Our target is a volume per atom of 9.82 Å³ for Fe7Ni (P-6m2), with a tolerance of 0.01 Å³. The quantity to vary is the strain along [0001] under uniaxial stress. Calculations are done with PBEsol in VASP. Runs are possible only at the settings -3, -2, -1 and 0 %.

At −1 %, the calculation gives 9.88 Å³. We have a value that is too high. It is known that stretching a crystal usually gives it more volume. That points the search toward −3 %. With −3 % we obtain 9.75 Å³. A straight line through the last two runs reaches the target at about −1.9 %. The nearest available setting is −2 %. It gives 9.81 Å³. The result agrees with the target 9.82 Å³ within the tolerance. We stop after three runs.